### Screening crystals that contain tantalum for a target maximum zone-centre phonon frequency without LO shift

Using MACE-MPA-0 in MACE 0.3.16, we calculate the maximum zone-centre phonon frequency without LO shift of 14 crystals that contain tantalum one at a time until we find one at 264.60 cm⁻¹, within 30.00 cm⁻¹.

Earlier calculations already give the volume per atom for every candidate. These values are collected here.

| candidate | volume per atom (Å³) |
|---|---|
| Ta2Co3PtRu2 (C2/m) | 13.8 |
| Ta2NbVC4 (P4/mmm) | 10.8 |
| HfTaSi2 (R-3m) | 17.7 |
| ScTaO4 (Pbcn) | 11.8 |
| Ta5VN3 (Cm) | 13.1 |
| Ta2Nb3N5 (Immm) | 11.1 |
| HfTa2SiC2 (P-3m1) | 13.6 |
| Ta2NbN3 (P-6m2) | 10.9 |
| TaPtGe (P4/nmm) | 17.2 |
| Ca2TaFeO6 (P4/mmm) | 12.6 |
| Li2TaNbO6 (Fm-3m) | 12.6 |
| CaTaB4C4 (P4/m) | 9.0 |
| TaNb3 (Pm-3n) | 18.7 |
| TaVC2 (P-3m1) | 10.6 |

Among crystals that contain tantalum, a larger volume per atom has mostly gone together with a lower maximum zone-centre phonon frequency without LO shift in earlier results. That trend helps decide which candidate to try next.

The search begins with HfTaSi2, with a maximum zone-centre phonon frequency without LO shift of 342.35 cm⁻¹.

Too high. We therefore moved to a larger volume per atom and took TaNb3, with 18.7 Å³. It yields 251.96 cm⁻¹.

This crystal meets the target within the tolerance, so no further candidates were needed after two runs.